## Tuning the mean nearest-neighbour distance of ZrHfTi2O8 (C222) through the biaxial strain in the (001) plane

The aim of this part of the work was to locate the biaxial strain in the (001) plane for which the mean nearest-neighbour distance of ZrHfTi2O8 (C222) equals 1.987 Å within a tolerance of 0.001 Å. The calculations were carried out with PBEsol in VASP. Since runs are possible only at -1.5, -0.75, 0, +0.75 and +1.5 %, the answer is restricted to these values.

The first calculation, at +0.75 %, gives 1.983 Å. It is known that stretching a crystal usually moves its atoms apart. As the current result was too low, this pointed to +1.5 % as the next setting, and the run there gave 1.987 Å. This result, 1.987 Å at +1.5 %, lies within the tolerance of the target, so the search ends after two runs.